**Tuning the magnetocrystalline anisotropy energy of MnCoRhGe (F-43m) by strain along [111] under uniaxial stress**

We search for the strain along [111] under uniaxial stress that brings the magnetocrystalline anisotropy energy of MnCoRhGe (F-43m) to 0.0107 meV/atom ± 0.0020 meV/atom, using LDA in the unnamed plane-wave code. Runs are restricted to -2, -1, 0, +1 and +2 %, with no intermediate settings possible.

We start at 0 % and obtain 0.0000 meV/atom. The value is too low, but a single point gives no direction. At -2 % the result is -0.0248 meV/atom. A straight line through the last two runs reaches the target at about +0.9 %. The nearest available setting is +1 %, which gives 0.0112 meV/atom. This is within the tolerance, so the search ends after three runs.